## In2Si2O7 (C2/m) and biaxial strain in the (001) plane: a step-by-step search for a wanted band gap

Our question is at what biaxial strain in the (001) plane the band gap of In2Si2O7 (C2/m) reaches 2.648 eV, allowing a tolerance of 0.010 eV. To answer it, we run calculations with PBEsol in VASP. Only -1, 0, +1 and +2 % are available as settings for the runs, and any answer must be chosen from among them.

We begin with a first run at 0 %, which gives 2.846 eV. This is too high, but from a single run we cannot yet tell which way to go, so we make a second run at +1 %. It gives 2.764 eV. A linear estimate from the last two runs points to roughly +2.4 %. The nearest setting we can use is +2 %, which gives 2.651 eV. That result is close enough to the target, 2.648 eV, and the search ends after three runs.